# Finding the biaxial strain in the (0001) plane that gives NaScO2 (R-3m) a chosen volume per atom

We want the volume per atom of NaScO2 (R-3m) to come to 11.95 Å³, give or take 0.03 Å³, by changing the biaxial strain in the (0001) plane. Each run is a calculation with PBEsol in Quantum ESPRESSO. Only the following settings are available for runs: -1, 0, +1 and +2 %.

The first run, at 0 %, gives 11.60 Å³. The value so far is too low. Since stretching a crystal usually gives it more volume, the next setting should be +1 %. The run at +1 % gives 11.78 Å³. A straight line through the last two runs reaches the target at about +1.9 %. The nearest available setting is +2 %, which gives 11.96 Å³. We have reached the target of 11.95 Å³ within the tolerance, which ends the search.